We sought the pressure at which the Fermi velocity of PtRu (WC type) reaches 3.748 ×10⁵ m/s, within 0.006 ×10⁵ m/s, using PBEsol calculations in Quantum ESPRESSO 7.5. Within this study, runs can be made at 0, 2, 4, 6 and 8 GPa and at no other setting.

A first calculation at 4 GPa results in 3.717 ×10⁵ m/s. The value falls short of the target, and with a single run the direction is unknown. At 0 GPa, a second calculation gives 3.654 ×10⁵ m/s. From a straight line through the two most recent points, the target lies at roughly 6.0 GPa. At 6 GPa, the closest setting available, we obtain 3.747 ×10⁵ m/s. Since this result is within the tolerance, no further runs were needed. In total, the search took three runs.